We searched among 10 crystals of three elements for one with an effective hole mass of 1.784 mₑ, within 0.090 mₑ, calculating the effective hole mass of one candidate at a time with PBEsol in CP2K.

Before the search, we gathered the band gap of each candidate from earlier calculations:

\begin{tabular}{lrr}
\hline
candidate & structure & band gap (eV) \\
\hline
YTaO4 & P2\_1 & 3.092 \\
ZrTiO4 & Cmmm & 2.052 \\
AlIn4P5 & Imm2 & 0.860 \\
LiZnP & half-Heusler & 1.201 \\
BaMg2Sb2 & P-3m1 & 0.708 \\
K2MgH4 & I4/mmm & 2.146 \\
HfSi2C3 & P6\_3mc & 0.936 \\
ScTaO4 & P2\_1/c & 2.671 \\
HfGeO4 & P-42\_1m & 2.224 \\
Cd2PbF6 & I4/mmm & 2.476 \\
\hline
\end{tabular}

For crystals of three elements, earlier results indicated that a larger band gap mostly went with a larger effective hole mass. We used this to choose among the candidates. For the first candidate, Cd2PbF6, the calculation gave 3.803 mₑ. Since the last result was too high, a candidate with a smaller band gap was taken. For LiZnP (1.201 eV), 0.208 mₑ was obtained. The value lay below the target, so the search moved to a larger band gap. For HfGeO4, with 2.224 eV, the calculation gave 1.800 mₑ. This crystal met the target within the tolerance, and the search ended after three runs.